Which of 15 crystals with the rock-salt structure has a lattice parameter a of 6.24 Å, within 0.09 Å? The lattice parameter a is calculated with SCAN in GPAW, one candidate at a time. We already know the mean atomic mass of all candidates. Here it is:

```
candidate,mean atomic mass (u)
CdTe,120.00
SnP,74.84
SnSb,120.23
AgBr,93.89
VN,32.47
YSe,83.94
TaN,97.48
KCl,37.27
VC,31.48
SnAs,96.82
MgS,28.18
SnBi,163.84
LiCl,21.20
GeS,52.34
PbTe,167.40
```

Among crystals with the rock-salt structure, a higher mean atomic mass usually goes with a larger lattice parameter a. The search uses this as a guide.

We start with YSe. The calculation gives 5.75 Å. The result falls short. We turn to a crystal with a higher mean atomic mass: CdTe, at 120.00 u. Its result is 6.05 Å. This is below the target. A candidate with a higher mean atomic mass should help, and SnSb has one, at 120.23 u. Its result is 6.11 Å. The result is too low. The next pick is SnBi, with a higher mean atomic mass of 163.84 u. It returns 6.28 Å. That makes this crystal the answer. It took four runs to find it.